**LuNbO4 (P-4m2): reaching a set volume per atom by adjusting pressure**

The aim of this search is the pressure that brings the volume per atom of LuNbO4 (P-4m2) to 10.145 Å³ within 0.040 Å³. All runs use SevenNet-l3i5+D3(BJ) in SevenNet. For this question I am limited to the settings 0, 5, 10 and 20 GPa, and I cannot place runs between them.

I started at 0 GPa, which gives 11.051 Å³. The value so far was too high. Since pressure lowers the volume per atom, I moved to 10 GPa, on the side this points to, and obtained 10.532 Å³. On a linear estimate through the last two runs, the target lies at about 17.5 GPa. I used 20 GPa, the nearest available, and obtained 10.157 Å³. With that, the target of 10.145 Å³ is met within the tolerance, after three runs in total.